Finding the biaxial strain in the (100) plane at which Ge2Bi2Te5 (Cm) reached a chosen density

For Ge2Bi2Te5 (Cm), the biaxial strain in the (100) plane was varied to bring the density to 6.798 g/cm³, within 0.010 g/cm³. Each run was an HSE06 calculation in VASP 6.6.1. For this question, the available settings were -0.8, 0, +0.8 and +1.6 %, and each run used one of these values.

The first setting tried was +0.8 %, and the result was 6.634 g/cm³. At this point the value was too low. From physics, stretching a crystal usually lowers its density. Following this, 0 % was run next and gave 6.719 g/cm³. From a straight line through the two most recent runs, the target lay at about -0.74 %. The next run was made at -0.8 %, the nearest available setting, and gave 6.801 g/cm³. This was within the tolerance of the target, so the search ended.

The table below gives every run that was made, in the order in which it was done.

```
strain (%)  density (g/cm³)
0.8                   6.634
0                     6.719
-0.8                  6.801
```